At which biaxial strain in the plane normal to [111] does the volume per atom of GaAs (zinc blende) reach 22.22 Å³, within 0.07 Å³? Calculations with PBEsol in the unnamed code answer this. The available settings are -2.5, -1.25, 0, +1.25 and +1.67 %, and no other values can be run.

At +1.67 %, the first calculation gives 23.24 Å³. It is known that stretching a crystal usually gives it more volume. Since the value so far is too high, this points the search toward 0 %, and that setting gives 22.65 Å³. A straight line through the last two runs reaches the target at about −1.22 %. The nearest available setting is −1.25 %, which gives 22.22 Å³. This is within the tolerance of the target, so the search ends here.